Sheets that contain phosphorus screened for a given minimum direct gap

The question was which of 9 sheets that contain phosphorus would give a minimum direct gap of 1.219 eV, with a tolerance of 0.050 eV. Candidates were calculated one after the other with rVV10 in the unnamed plane-wave code. We started from the mean nearest-neighbour distance of the candidates, which earlier calculations had already provided, as given below.

| candidate | form | mean nearest-neighbour distance (Å) |
|---|---|---|
| Ge3As2P | single layer | 2.4391 |
| GaAsP2Se6 | 4 layers | 2.3859 |
| ZrTiP2Cl2 | single layer | 2.5088 |
| Sn2AsPCl2 | single layer | 2.4442 |
| AlB3P4 | 2 layers | 1.9377 |
| BP | 4 layers | 1.8582 |
| Cd2AsPSe6 | single layer | 2.4101 |
| MgPSe3 | 3 layers | 2.3450 |
| AgBP2S6 | 2 layers | 2.0582 |

Earlier results for sheets that contain phosphorus showed that those with a larger mean nearest-neighbour distance mostly had a larger minimum direct gap, and this guided the choice of candidates.

1. First, Cd2AsPSe6 was calculated, giving a minimum direct gap of 1.031 eV.
2. With the result too low, we chose ZrTiP2Cl2, whose mean nearest-neighbour distance of 2.5088 Å was larger. Its calculation gave 1.682 eV.
3. A linear estimate based on the last two results gave a mean nearest-neighbour distance of about 2.4386 Å. Ge3As2P, with 2.4391 Å, came nearest of the candidates left and gave 1.430 eV.

No crystal was found. The guiding rule, together with the values obtained so far, narrowed the expected mean nearest-neighbour distance to the range from 2.4101 Å to 2.4391 Å, yet no candidate left untried lay within it. The nearest value came from Cd2AsPSe6, which gave 1.031 eV.